Among 11 crystals of four elements, which one reaches a formation energy of -0.88 eV/atom, within 0.09 eV/atom? Calculations with PBEsol in the unnamed plane-wave code go through them one at a time.

Here is the mean nearest-neighbour distance for each candidate, taken from earlier calculations.

| candidate | mean nearest-neighbour distance (Å) |
|---|---|
| Zn2GeSnO6 (R3) | 1.94 |
| Nb2Co2CuAg (Pmma) | 2.49 |
| LaTbFe3Co (R3m) | 2.65 |
| AlGaInAs3 (P6_3mc) | 2.48 |
| LiAgAuSn (F-43m) | 2.83 |
| Lu3Ga4InO12 (R3) | 2.01 |
| Mg3Zn2Hg3Se8 (Cmm2) | 2.51 |
| HfTiV2O8 (Pmmm) | 1.94 |
| Be2GaCuS4 (I-42m) | 2.16 |
| KTi2PC (P4mm) | 2.31 |
| TaNbVN3 (P-6) | 2.05 |

Previous results for crystals of four elements point to a simple pattern. Where the mean nearest-neighbour distance is larger, the formation energy is mostly higher as well, and the search follows that.

The search opens with LiAgAuSn, and the result is -0.31 eV/atom. The result is above the target. Moving to a smaller mean nearest-neighbour distance, we try LaTbFe3Co (2.65 Å), which gives -0.03 eV/atom. Contrary to the rule of thumb, LaTbFe3Co moved the result away from the target. Other factors besides mean nearest-neighbour distance are at work, so the search continues. Since the result was above the target, we moved to a smaller mean nearest-neighbour distance and took KTi2PC (2.31 Å), which gave -0.44 eV/atom. Too high, so the next pick has a smaller mean nearest-neighbour distance. That is Be2GaCuS4, at 2.16 Å, and it comes out at -0.84 eV/atom. That matches -0.88 eV/atom closely enough, so this crystal is the one.